The aim is a mean nearest-neighbour distance of 2.4423 Å for GaAs (wurtzite), within 0.0006 Å, and the thickness of a film with (10-10) faces needed for it is determined by calculation (bond-order, LAMMPS). The choice of setting is confined to 7, 10.5, 14 and 17.5 Å, as runs cannot be performed anywhere else.

A first run was made at 10.5 Å, giving 2.4385 Å.

The result is too low. Since one run does not show which way to go, a second run was made at 7 Å, giving 2.4312 Å.

The next run was made on the other side, at 14 Å, because the last step had gone the wrong way. It gave 2.4421 Å.

The result lies within the tolerance of the target, and no further runs are made. In total, three runs were required.

All completed runs are given in the following table, listed in the order in which they were made.

| thickness (Å) | mean nearest-neighbour distance (Å) |
|---|---|
| 10.5 | 2.4385 |
| 7 | 2.4312 |
| 14 | 2.4421 |